I search 11 crystals of three elements for an electronic permittivity of 5.1 ± 0.1, calculating one candidate after another with r2SCAN+D3(BJ)-ATM in the unnamed plane-wave code. For each candidate, the minimum direct gap is already known from earlier calculations:

```
candidate	structure	minimum direct gap (eV)
SrTiO3	P4mm	2.7
ZnGeO3	R-3	3.4
WMoSe4	P-6m2	1.3
Mg3ZnTe4	P-43m	2.5
Al3InN4	P3m1	1.9
Zn3BeS4	P-43m	3.5
Al4Se3S	P3m1	2.8
KNbO3	P4mm	2.9
CaCO3	R-3c	5.9
MgTiO3	P4mm	3.7
CaTiO3	P4mm	3.3
```

For crystals of three elements, earlier results show minimum direct gap and electronic permittivity mostly moving in opposite directions: a larger minimum direct gap usually means a lower electronic permittivity. I pick candidates accordingly.

First, MgTiO3: 3.8. That is too low, so I turn to a crystal with a smaller minimum direct gap: KNbO3, at 2.9 eV. It gives 5.1. That puts it within the tolerance of the target, so this is the crystal sought, found after two runs.